For 15 films that contain niobium, the question is which one reaches a density of states near the Fermi level of 0.87 states/eV per atom within 0.01 states/eV per atom. One candidate after another is calculated with r2SCAN, using the unnamed code.

Each candidate's mean nearest-neighbour distance, from earlier calculations, appears in the table below.

| candidate | crystal structure | film | mean nearest-neighbour distance (Å) |
|---|---|---|---|
| TaNbAl6(010) | C2/m | 3.8 Å | 2.642 |
| TiNbCN(11-20) | R3m | 7.7 Å | 2.064 |
| TaNb5N6(10-10) | P-62m | 13.3 Å | 2.178 |
| Nb2Al3Ni(10-10) | P6_3/mmc | 13.3 Å | 2.573 |
| Zr3Hf4NbSi8(001) | – | 12 Å, Nb at the surface | 2.537 |
| NbO(110) | Pm-3m | 13.8 Å | 2.078 |
| NbAl5Ni2(100) | I4/mmm | 7.9 Å | 2.467 |
| ZrHf2NbSi4(100) | – | 11 Å, Nb at the surface | 2.606 |
| NbAl5(10-10) | P6_322 | 4.3 Å | 2.678 |
| Nb2Au3(110) | I4/mmm | 8.1 Å | 2.817 |
| Ta3NbWC5(100) | – | 9 Å, W at the surface | 2.083 |
| NbB(001) | Cmcm | 4.7 Å | 2.064 |
| NbGe2(11-20) | P6_222 | 8.2 Å | 2.626 |
| TaNbC2(11-20) | P-6m2 | 7.3 Å | 2.080 |
| NbVC2(11-20) | P-6m2 | 8.8 Å | 2.044 |

Previous results show a trend within films that contain niobium: a larger mean nearest-neighbour distance mostly goes with a higher density of states near the Fermi level. The search uses this to choose. First in line is Ta3NbWC5(100). Its calculated density of states near the Fermi level is 0.38 states/eV per atom. The value is below the target. Moving to a larger mean nearest-neighbour distance, the search turns to Nb2Au3(110) (2.817 Å), which gives 0.86 states/eV per atom. The result matches the target of 0.87 states/eV per atom within the tolerance, so this is the crystal that was looked for.